The goal is a formation energy of -2.3038 eV/atom, within 0.1000 eV/atom, among 12 crystals that contain vanadium. Each candidate is calculated in turn, using r2SCAN in VASP 6.6.1.

Known values of the mean nearest-neighbour distance, taken from earlier calculations, are given for all candidates in the table.

| candidate | structure | mean nearest-neighbour distance (Å) |
|---|---|---|
| V3Au | Cu3Au type | 2.7226 |
| TiNbV2Si4 | Pmm2 | 2.5529 |
| V3MoSe8 | C2/m | 2.5066 |
| TaNb2VO10 | Cm | 1.8552 |
| TiVO4 | I4_1md | 1.8582 |
| NbV3C4 | Pm-3m | 2.1263 |
| Ti4VN5 | Immm | 2.0971 |
| TiVSi2 | Immm | 2.5272 |
| VCu | CsCl type | 2.5435 |
| Hf2TiVMo8 | P-4m2 | 2.7770 |
| VAlCo2 | P4/mmm | 2.4674 |
| V2GaInO8 | P2 | 1.8262 |

For crystals that contain vanadium, earlier results mostly pair a larger mean nearest-neighbour distance with a higher formation energy. Candidates are picked with this in mind. A first run on NbV3C4 yields -0.5540 eV/atom. Above target, so we choose a smaller mean nearest-neighbour distance. V2GaInO8 (1.8262 Å) gives -2.2788 eV/atom. Here the search ends, since this is the crystal that was looked for.